Selecting from crystals of three elements by transverse speed of sound

The aim is to find, among 10 crystals of three elements, one with a transverse speed of sound of 2.1 km/s (tolerance 0.1 km/s). Candidates are calculated one by one using WC in SIESTA 5.4.2.

The table below gives the known mean atomic mass for every candidate.

```
candidate,structure,mean atomic mass (u)
ZnCd3O4,P-43m,58.33
CaZn3O4,Amm2,37.53
Ti3NbN4,Pm-3m,36.57
MgHgSe2,P3m1,95.71
Si2SnO6,C2,30.10
MgHgTe2,P3m1,120.02
CsLi3S2,P-3m1,36.31
LiAg2Br3,Cmmm,77.07
CuInS2,P-4m2,60.62
ZnCd3Se4,P-43m,89.81
```

For crystals of three elements, earlier results link a higher mean atomic mass to a lower transverse speed of sound in most cases, so candidates were chosen with this in mind.

First candidate: ZnCd3O4, 1.7 km/s.

Too low. Moving to a lower mean atomic mass, the search takes Ti3NbN4, at 36.57 u, which returns 5.7 km/s.

The value is above the target, so CaZn3O4 is chosen for its higher mean atomic mass of 37.53 u. Its result is 2.1 km/s.

This crystal is therefore the one sought, and the search ends here.